Shortest interatomic distance of Mo (bcc) as a function of pressure

Search over pressure for Mo (bcc). Goal: shortest interatomic distance = 2.729 Å within 0.004 Å. Runs: PBE, the unnamed code. Runs are available only at -2, -1, 0, 3, 15, 30, 50, 75 and 100 GPa.

Run 1, at 0 GPa: 2.738 Å. The result is too high, and pressure usually brings the atoms closer together. That points to 15 GPa, which was run next and gives 2.690 Å.

Estimate by straight line: 2.8 GPa. Next run at 3 GPa: 2.727 Å. That meets the tolerance. No further runs needed.

The runs so far are listed below in chronological order.

| pressure (GPa) | shortest distance (Å) |
|---|---|
| 0 | 2.738 |
| 15 | 2.690 |
| 3 | 2.727 |